Finding the strain along [001] under uniaxial stress that gives LaB6 (Pm-3m) a target uniaxial stress

At what strain along [001] under uniaxial stress does the uniaxial stress of LaB6 (Pm-3m) come to 5.34 GPa, within 0.70 GPa? To find out, we ran r2SCAN calculations in GPAW 26.7.0 at several settings. Only the settings -1.5, -0.75, +0.75 and +1.5 % are available for runs, so the search is limited to these.

Starting from −1.5 %, the result is −7.65 GPa. Our current value is too low. Physics points the way here: more stretching needs more tensile stress. Following that, we moved to +0.75 % and obtained 3.60 GPa. Since the last run approached the target without reaching it, we move on to +1.5 % and obtain 7.06 GPa. No available setting gives a result within the tolerance. The target, 5.34 GPa, falls between what +0.75 % and +1.5 % produce, and these two are neighbours in the range. Of them, +1.5 % comes closest at 7.06 GPa. Interpolating linearly between the two results puts the target at roughly +1.13 %.